## Crystal selection by density among crystals that contain vanadium

This search determines which of 10 crystals that contain vanadium reaches a density of 4.17 g/cm³ within 0.20 g/cm³. The density is obtained with SevenNet-0 in SevenNet, for one candidate per run. Candidates and their known mean atomic mass:

| candidate | mean atomic mass (u) |
|---|---|
| ZrVNiSi2 (I-4m2) | 51.41 |
| V2Fe2BiSb (P-4m2) | 90.72 |
| VAlO4 (P-42_1m) | 23.65 |
| VCrB2 (Amm2) | 31.14 |
| Hf2TaVO8 (Cmm2) | 59.74 |
| VNiSiGe (Pm) | 52.59 |
| V6SiSn (Pm-3) | 56.56 |
| TaVN2 (P3m1) | 64.98 |
| ZrNbV2N4 (P4/mmm) | 42.76 |
| VWSiN (Pmm2) | 69.22 |

For crystals that contain vanadium, earlier results indicate that mean atomic mass and density mostly rise together: a higher mean atomic mass goes with a higher density. This relation is used to select candidates. Run 1, Hf2TaVO8: 8.14 g/cm³. The value is too high. VAlO4, with its lower mean atomic mass of 23.65 u, is calculated next and yields 3.96 g/cm³. From a linear estimate, the target corresponds to a mean atomic mass near 25.46 u. VCrB2, with 31.14 u, is the nearest remaining choice and gives 5.93 g/cm³. Search terminated without result. From the results so far and the search rule, the sought crystal should have a mean atomic mass between 23.65 u and 31.14 u. None of the untried candidates falls in this interval. Closest value obtained: 3.96 g/cm³, for VAlO4.